At which biaxial strain in the (001) plane does the minimum direct gap of ZrHfSi2Ge4O16 (C2/m) reach 1.805 eV, within 0.008 eV? Calculations with PBEsol in VASP 6.6.1 answer this. The choice is limited to -2.25, -1.5, -0.75 and 0 %, since these are the only settings at which runs can be made.

The first run, at 0 %, gives 1.708 eV.

The first run used a setting at one end of the available range, and its result was too low. Only settings on one side of it remain, so the next run uses -1.5 %, which gives 1.811 eV. The result lies within the tolerance, and the search stops here.